The question here is at which share of W replaced by Nb the density of states near the Fermi level of WTe2 (single layer) reaches 0.763 states/eV per atom, within 0.020 states/eV per atom. I answered it with r2SCAN calculations in VASP. Only a fixed set of settings could be run, namely 25, 50, 75 and 100 %.

I began at 75 %, which gave 0.653 states/eV per atom.
Too low a value and no indication of direction led to a second run, at 100 %, which yielded 0.762 states/eV per atom.
Since this value lies within the tolerance, no further runs were needed, and the search took two runs in total.